# Screening crystals of space group I-4m2 for a crystal with a given refractive index

Target: a refractive index of 2.987, with a tolerance of 0.040. Candidates: 12 crystals of space group I-4m2. Each is calculated in turn with r2SCAN in the unnamed plane-wave code.

From earlier calculations, the minimum direct gap of each candidate is already known:

```
candidate  minimum direct gap (eV)
Ti2SiGeO8                      3.1
TiGeO4                         3.1
Hf2SiSnO8                      4.2
Ga3As2P                        1.4
AlGa4P5                        1.9
TiSiO4                         2.8
TiSnO4                         3.1
LuScAs2O8                      4.7
Ga2InP3                        1.6
Al3SbAs2                       1.6
AlGa4N5                        2.6
Cd2PbSe2S                      1.4
```

Among crystals of space group I-4m2, a larger minimum direct gap has mostly gone with a lower refractive index in earlier results, and this guides which candidate we try. The calculation for Ti2SiGeO8, our first candidate, gives a refractive index of 2.333. That's too low, so next is a crystal with a smaller minimum direct gap: Ga2InP3, at 1.6 eV. It gives 3.092. Drawing a straight line through the two latest results gives a minimum direct gap of about 1.8 eV. We take AlGa4P5, at 1.9 eV the closest of those left, and get 2.987. The value is within the tolerance, so the search ends with this crystal after three runs.